Among 11 crystals that contain oxygen, which one has a density of states near the Fermi level of 0.127 states/eV per atom, within 0.020 states/eV per atom? r2SCAN+SOC calculations in the unnamed code are run for one candidate at a time.

Earlier calculations give the mean nearest-neighbour distance of each candidate:

\begin{tabular}{lrr}
\hline
candidate & structure & mean nearest-neighbour distance (Å) \\
\hline
Hf4O & Pm-3m & 2.43 \\
SrTaO3 & cubic perovskite & 2.18 \\
CoPtO2 & R-3m & 1.92 \\
BaNaNb2O6 & P4/mmm & 2.18 \\
Sr2Ti2Sb2OF2 & I4/mmm & 2.42 \\
La3InO & Pm-3m & 2.75 \\
Ba2IrO4 & I4/mmm & 2.22 \\
La3GaO & Pm-3m & 2.71 \\
Ti4O & Pm-3m & 2.25 \\
NiPdO2 & R-3m & 1.94 \\
RuO2 & rutile & 1.94 \\
\hline
\end{tabular}

Among crystals that contain oxygen, those with a larger mean nearest-neighbour distance mostly have a higher density of states near the Fermi level. The search uses this.

The first candidate is SrTaO3. Its density of states near the Fermi level is 0.227 states/eV per atom.

Above the target. A smaller mean nearest-neighbour distance is needed, so NiPdO2 comes next, with 1.94 Å. Its result is 0.586 states/eV per atom.

NiPdO2 goes against the rule of thumb. Its result is further from the target. The mean nearest-neighbour distance alone does not decide. The search continues. As the value lies above the target, CoPtO2 is selected, having a smaller mean nearest-neighbour distance of 1.92 Å. It gives 0.113 states/eV per atom.

This crystal meets the target. Done.